Target: a Fermi velocity of 7.073 ×10⁵ m/s for Ge2PbC (P3m1), to within 0.030 ×10⁵ m/s. Variable: pressure. Calculations: rev-vdW-DF2, Quantum ESPRESSO. Calculations are available only at 0, 2, 4 and 6 GPa.

An initial calculation at 4 GPa gives 7.284 ×10⁵ m/s. The value exceeds the target. One run does not show which way to go, so the next is at 2 GPa, giving 7.079 ×10⁵ m/s. This satisfies the tolerance for the target value 7.073 ×10⁵ m/s, and the search ends after two runs.